Goal: a density of 9.183 g/cm³ ± 0.010 g/cm³ for Ni3Cu5 (Cm), by varying the biaxial strain in the (001) plane. Calculations: PBEsol, GPAW. The calculations can be run at 0, +0.75, +1.5 and +2.25 % and at no other setting.

At 0 %: 9.331 g/cm³. The current value is too high. As stretching a crystal usually lowers its density, +1.5 % is the setting to try next. It gives 9.213 g/cm³. Going on in the same direction, the run at +2.25 % gives 9.165 g/cm³. No setting meets the tolerance. +1.5 % and +2.25 % are neighbours whose results bracket 9.183 g/cm³, and the closer one is +2.25 % (9.165 g/cm³). Linear interpolation puts the target near +1.97 %.

Each run described so far appears below, first to last.

| strain (%) | density (g/cm³) |
|---|---|
| 0 | 9.331 |
| 1.5 | 9.213 |
| 2.25 | 9.165 |